Using PBEsol in VASP, we look for the thickness of a film with (100) faces at which KCdSb (P4/nmm) has a band gap of 0.56 eV, give or take 0.01 eV. Calculations are available only at the following settings: 4.8, 9.6, 14.4 and 19.2 Å.

The first run, at 9.6 Å, gives 0.44 eV.

The value is too low. With only one run we cannot tell the direction, so we try 14.4 Å next and get 0.39 eV.

Since the last step went the wrong way, we switch to 4.8 Å and get 0.56 eV.

The result is within the tolerance, which ends the search.